Out of 8 crystals of space group C2 that contain sulfur, one is sought whose mean nearest-neighbour distance equals 2.4217 Å within 0.0100 Å. The mean nearest-neighbour distance is computed candidate by candidate with WC in GPAW 26.7.0.

The table below lists the candidates together with their mean atomic mass, which is already known.

| candidate | mean atomic mass (u) |
|---|---|
| ScPSe2S2 | 49.67 |
| Li2Ga2SeS3 | 41.06 |
| AlPSe2S2 | 46.67 |
| Li2Ga2Se3S | 52.79 |
| CaAlInTe2S2 | 71.60 |
| GaPSe2S2 | 53.79 |
| ZnAlInTe2S2 | 75.21 |
| AlInHgTe2S2 | 94.53 |

Among crystals of space group C2 that contain sulfur, the mean atomic mass and the mean nearest-neighbour distance mostly rise together, according to earlier results. The search uses this relation.

The calculation begins with Li2Ga2Se3S and yields 2.3782 Å.

Too low a value calls for a higher mean atomic mass. The candidate GaPSe2S2, with 53.79 u, is calculated next and gives 2.1605 Å.

The result for GaPSe2S2 moved away from the target, against the rule of thumb. The mean atomic mass is therefore not all that counts. The search goes on. Since the result is too low, a candidate with a higher mean atomic mass is chosen. AlInHgTe2S2 has a mean atomic mass of 94.53 u and gives 2.4533 Å.

Since the result is too high, a candidate with a lower mean atomic mass is chosen. ZnAlInTe2S2 has a mean atomic mass of 75.21 u and gives 2.4169 Å.

This crystal is therefore the one sought, and the search ends.